This search looked for a crystal among 12 films that contain indium with a surface energy of 0.796 J/m², within 0.030 J/m². The surface energy was computed one candidate at a time, with PET-MAD-S 1.6+D3(BJ) in UPET.

From earlier calculations, the mean nearest-neighbour distance of every candidate was already known. These values are listed below.

```
candidate          crystal structure    film  mean nearest-neighbour distance (Å)
AlInP2(11-20)                    R3m   4.0 Å                               2.3471
AlIn2BN4(100)                    I-4   4.6 Å                               1.7471
Al2In2As3P(010)                   Cm   8.2 Å                               2.4384
Al2Ga2InAs5(010)                  Cm   4.1 Å                               2.4207
In3As2P(100)                   I-4m2   4.3 Å                               2.5448
InN(11-20)                  wurtzite   3.5 Å                               2.0494
AlGa2InSb4(11-20)               P3m1   4.4 Å                               2.6318
GaIn2As3(100)                   Imm2   4.3 Å                               2.4739
In3SbAsP(11-20)                 P3m1   6.6 Å                               2.6119
Al2In2AsN3(010)                   Cm   5.3 Å                               1.9798
InP(110)                 zinc blende   8.2 Å                               2.5182
GaInP2(11-20)                   P3m1  10.0 Å                               2.3835
```

Earlier results showed a trend for films that contain indium: those with a larger mean nearest-neighbour distance mostly had a lower surface energy. This guided which candidate was tried. First, In3As2P(100) was calculated, giving a surface energy of 0.627 J/m². Since the result was below the target, I moved to a smaller mean nearest-neighbour distance and took Al2Ga2InAs5(010) (2.4207 Å). This gave 0.709 J/m². A linear estimate from the last two results placed the target at a mean nearest-neighbour distance of about 2.2890 Å. The nearest candidate left was AlInP2(11-20) (2.3471 Å), which gave 0.795 J/m². This was the crystal that was being looked for, so the search ended.